To see at which strain along [11-20] under uniaxial stress Cu (P6_3/mmc) attains a Fermi velocity of 9.951 ×10⁵ m/s, within 0.004 ×10⁵ m/s, we run a sequence of calculations with PBE in GPAW. The structures used here were not relaxed with the same method. They had been relaxed earlier with LDA. It is worth stating the constraint explicitly: the only settings available for runs are 0, +0.5, +1 and +1.5 %.

The first calculation is done at +1.5 %. It gives 9.866 ×10⁵ m/s. The first run used a setting at one end of the available range, and its value came out too low. Only settings on one side remain, so the next run uses +1 %. It gives 9.908 ×10⁵ m/s. A linear estimate from the last two runs puts the target at roughly +0.49 %. The nearest setting is +0.5 %, which gives 9.938 ×10⁵ m/s. The last step went the right way but not far enough, so we go on to 0 %. This gives 9.949 ×10⁵ m/s. That meets the tolerance, and we can stop after four runs.